At which pressure does the width of the top valence band of BN (P6_3/mmc) reach 3.63 eV, within 0.01 eV? I answer this question with calculations using r2SCAN+rVV10 in the unnamed plane-wave code. The available data are limited to the settings 0, 0.7, 9, 15, 22.5 and 30 GPa.

A first calculation at 0 GPa yields 3.33 eV. I began at one end of the range of settings, and the result there was too low. All remaining candidates lie on the opposite side, so the second run uses 15 GPa. It gives 3.63 eV. The result falls within the tolerance, and two runs were enough to reach it.